**The biaxial strain in the (0001) plane that brings Hg2SeS (P3m1) to the wanted mean nearest-neighbour distance**

For Hg2SeS (P3m1), I look for the biaxial strain in the (0001) plane at which the mean nearest-neighbour distance comes to 2.579 Å, within 0.001 Å, using PBEsol in VASP. Keep in mind that the setup allows 0, +1, +2 and +3 % and nothing else.

I start at +1 % and get 2.589 Å. At this point the result is too high, and stretching a crystal usually moves its atoms apart. That points to 0 %, and the run there gives 2.579 Å. That result is close enough to 2.579 Å, and the search ends after two runs.